# Tuning the share of Bi replaced by P to reach a chosen mean nearest-neighbour distance for InBi (P4/nmm)

The exercise asked at which share of Bi replaced by P the mean nearest-neighbour distance of InBi (P4/nmm) reached 2.87 Å, within 0.02 Å. Calculations with PBEsol in GPAW were used to answer it. Runs could be carried out only at 0, 25, 50, 75 and 100 %, so the search was restricted to these settings.

The first run, at 50 %, gave 2.81 Å. The value was too low. Since one run could not tell us the direction, we tried 75 % next and obtained 2.73 Å. A straight line through the last two runs reached the target at about 31 %. The nearest available setting was 25 %, which gave 2.87 Å. The run at 25 % gave 2.87 Å, which was within the tolerance, so the search ended there.